I wanted the biaxial strain in the (010) plane at which Si3Ge4Sn (Amm2) has a strain normal to the plane of -1.17 %, to within 0.20 %. To find it, I ran GFN1-xTB in tblite. Runs are possible at -2.4, -1.2, +1.2 and +2.4 % and at no other settings.

The first run, at +1.2 %, gives -0.90 %.

The result so far is too high. Since a crystal that is stretched in a plane usually gets thinner across it, I moved to +2.4 %, which gives -1.68 %. The search ends without a match. The target of -1.17 % lies between the results for +1.2 % and +2.4 %, which are neighbouring settings, but neither is within the tolerance. The closest is +1.2 %, with -0.90 %. A straight line between the two results reaches the target at about +1.6 %.